Target: a band gap of 1.014 eV for HfZnCu2Se4 (I-4), within 0.005 eV. The setting varied is strain along [001] under uniaxial stress, and the band gap is calculated with PBEsol using Quantum ESPRESSO. Runs are available only at -2, -1, 0, +1 and +2 %.

Run 1 was made at -2 % and gave 1.093 eV. Too high at the extreme setting means every candidate left lies on one side of it. The next run uses 0 % and returns 1.042 eV.

From the last two points, a linear estimate places the target at about +1.1 %. The run at +1 %, the closest setting, returns 1.017 eV. The result meets the target (1.014 eV) within tolerance. Search complete.